Which of 12 crystals of four elements has a minimum direct gap of 2.39 eV, within 0.10 eV? The minimum direct gap is calculated with r2SCANh in the unnamed code, one candidate at a time. All geometries come from an earlier relaxation with PBEsol. The mean atomic mass of each candidate is already known:

```
candidate    structure  mean atomic mass (u)
CsY2CuS4          Cmcm                    63
ScGeSbSe4        I-4m2                    79
LaIn2BiO6          R32                    67
Sr4TaRhO8         C2/m                    54
Ca2TiSnO6       P4/mmm                    34
BaCaTi2O6       P4/mmm                    37
Ba2TiPbO6         Amm2                    63
MgBe3SeS3          R3m                    28
Be4PbSe4S         Imm2                    59
Ba2HfTiO6         Amm2                    60
Zn2CdHg2Te5       Imm2                   128
ZrSiGe2O6         Pmm2                    36
```

Earlier results for crystals of four elements show that those with a higher mean atomic mass mostly have a smaller minimum direct gap. This guides the choice of candidate.

Starting with ScGeSbSe4 gives 0.42 eV. The result falls short of the target, so a crystal with a lower mean atomic mass follows. Ca2TiSnO6, with 34 u, gives 3.78 eV. The last two results, joined by a straight line, reach the target at a mean atomic mass of about 53 u. Of those left, Sr4TaRhO8 (54 u) is closest. It gives 2.40 eV. The result lies within the tolerance, so this is the crystal being sought.